# Target lattice parameter a of CaCd2P2 (P-3m1): scan in share of P replaced by S

Calculations with SIESTA at the vdW-DF-cx level are used to find the share of P replaced by S at which CaCd2P2 (P-3m1) has a lattice parameter a of 4.31 Å ± 0.01 Å. Runs exist for 0, 8.33, 16.67 and 25 % only. Other settings are not covered.

The search starts at 16.67 %, which gives 4.35 Å. Above target, direction unknown. Next run at 25 %: 4.38 Å.

Fitting a straight line to the last two results puts the target near 5.6 %. The run at 8.33 %, the closest available setting, gives 4.31 Å. This is within the tolerance, and the search ends.